Searching crystals of space group P-4 for a target minimum direct gap

A minimum direct gap of 2.308 eV is wanted, within 0.080 eV. The candidates are 13 crystals of space group P-4. Each is calculated in turn, with PBEsol in GPAW 26.7.0. Known values of mean atomic mass are given for all candidates in the following table.

| candidate | mean atomic mass (u) |
|---|---|
| TaNb2VO10 | 41 |
| Sc2CuAgCl8 | 45 |
| In2CuAgCl8 | 57 |
| Ti3SnSe8 | 75 |
| TaNb2PO10 | 40 |
| ZnHgSiSe2S2 | 74 |
| TaNb2AsO10 | 43 |
| Hf3SnSe8 | 107 |
| Ge3SnSe8 | 81 |
| Si3SnSe8 | 70 |
| TaNb2BiO10 | 53 |
| Na6AsPSe8 | 55 |
| Mg5Cd3S8 | 45 |

Earlier results for crystals of space group P-4 show that those with a higher mean atomic mass mostly have a smaller minimum direct gap. This is used to guide the choice.

First, Si3SnSe8 is calculated. The result is 1.589 eV. The value is too low. The next candidate, TaNb2BiO10, has a lower mean atomic mass (53 u). For it, 0.941 eV is obtained. The result for TaNb2BiO10 does not follow the rule of thumb. It is further from the target. More than the mean atomic mass must matter. The search continues. As the value is too low, the search moved to a lower mean atomic mass, choosing TaNb2PO10 (40 u). The calculation gave 2.828 eV. This is too high. So a crystal with a higher mean atomic mass is taken next: Sc2CuAgCl8, with 45 u. It gives 2.294 eV. This crystal is accordingly the one looked for, and no further crystals are examined.